This search concerns HfTiO4 (Cm). We want its volume per atom to come to 13.485 Å³, within 0.010 Å³, by choosing the strain along [010] under uniaxial stress. Each setting is calculated with PET-OMat-S in UPET. The calculations can be done only at -2, -1, 0, +1 and +2 %.

At -2 %, the first run gives 13.424 Å³. The last result was too low. The next step follows from the fact that stretching a crystal usually gives it more volume. We therefore try 0 %. The run gives 13.541 Å³. The last two runs give a linear estimate of about -1.0 %. The nearest available setting is -1 %. There we get 13.482 Å³. The tolerance is met. The search took three runs in total.